Let us find the biaxial strain in the (0001) plane at which SiO2 (P3_121) reaches a band gap of 5.752 eV, to within 0.006 eV. We try settings one at a time, calculating each with VASP at the PBE level. Only the settings -2.4, -1.6, -0.8 and 0 % are open to us, so we work with these.

At −2.4 %, the first calculation gives 5.786 eV.
We began at one end of the range and got a value above the target. The search can only continue in one direction now. Trying −0.8 % gives 5.710 eV.
A linear estimate from the last two runs puts the target at roughly −1.68 %. The nearest setting we can use is −1.6 %, which gives 5.748 eV.
This meets the target of 5.752 eV within the tolerance, which took three runs in all.